**On the strain along [11-20] under uniaxial stress required for a given mean nearest-neighbour distance of ZrNbO4 (R-3m)**

The aim is to find the strain along [11-20] under uniaxial stress at which the mean nearest-neighbour distance of ZrNbO4 (R-3m) equals 2.1841 Å, within a tolerance of 0.0007 Å. The calculations use PET-OMat-S in UPET 0.3.1. The set of settings at which calculations were possible is limited to -2.25, -1.5, -0.75 and 0 %.

Calculated at -0.75 %, the value is 2.1873 Å.

The value obtained so far is too high. Since stretching a crystal usually moves its atoms apart, the next run uses -1.5 %, which gives 2.1837 Å.

This value meets the target of 2.1841 Å within the tolerance, so no further runs are required.